Finding the pressure that gives Lu2BiN (P4/nmm) the wanted lattice parameter a

This search looks for the pressure at which the lattice parameter a of Lu2BiN (P4/nmm) equals 4.35 Å, with a tolerance of 0.01 Å. The calculations are done with SOGGA in VASP. No setting other than 0, 2, 4 and 8 GPa is available for a run.

The first run, at 0 GPa, gives 4.40 Å. So far the result is too high. It is known that pressure usually shortens the lattice parameters. The search therefore moves to 2 GPa, which gives 4.37 Å.

A straight line through the last two runs reaches the target at about 3.3 GPa. The nearest available setting is 4 GPa, which gives 4.35 Å. This is within the tolerance, and the search ends.